Here we ask which of 13 crystals of space group R3m comes within 0.6 Å³ of a volume per atom of 11.8 Å³. Calculations with SCAN in GPAW 26.7.0 are run for one candidate after another.

We already know the mean atomic mass of all candidates, as the following table shows.

```
candidate  mean atomic mass (u)
KPO3                      23.61
KNbO3                     36.00
ScCdPS                    55.10
KCNO                      20.28
GaInSbAs                  95.31
HfSiC2                    57.65
SrZrO3                    45.37
Ga2SbAs                   84.03
GeSiC2                    31.18
K2TaNbO6                  44.80
InCdPS                    72.57
Cd2TeSe                  107.85
Ga2AsP                    61.34
```

For crystals of space group R3m, earlier results point to a simple trend: the mean atomic mass and the volume per atom tend to rise together, so a higher mean atomic mass mostly means a larger volume per atom. That trend guides our choice. The first candidate is KNbO3, and its volume per atom comes out at 12.9 Å³. Too high. The next candidate should have a lower mean atomic mass, so we pick GeSiC2, with 31.18 u, and get 11.6 Å³. This is the crystal we were looking for.